At what biaxial strain in the (10-10) plane does WB2 (P6_3/mmc) reach a mean nearest-neighbour distance of 1.9314 Å, within 0.0006 Å? I addressed this with a series of PET-MAD-S 1.6 calculations in UPET 0.3.1. Calculations can be carried out only at the following settings: -1, -0.5, 0, +0.5 and +1 %.

The first run, at 0 %, gave 1.9364 Å.

Given that stretching a crystal usually moves its atoms apart, and that the value so far was too high, the appropriate next setting was -0.5 %. At this setting I found 1.9312 Å.

The result agrees with the target within the tolerance, and the search was complete after two runs.